Calculations with PET-OMAD-S in UPET 0.3.1 are used to locate the biaxial strain in the (10-10) plane at which the maximum zone-centre phonon frequency without LO shift of AlGaPN (P3m1) equals 697 cm⁻¹ to within 2 cm⁻¹. Runs are available only at -3, -2, -1 and 0 %.

We begin at -2 % and obtain 684 cm⁻¹.

Since the result lies below the target and the direction of change is not yet known, a second run follows at -1 %: 673 cm⁻¹.

From the last two runs, a straight line places the target at roughly -3.2 %, so the nearest available setting, -3 %, is run next and gives 696 cm⁻¹.

This meets the target of 697 cm⁻¹ within the allowed deviation. No further runs are needed.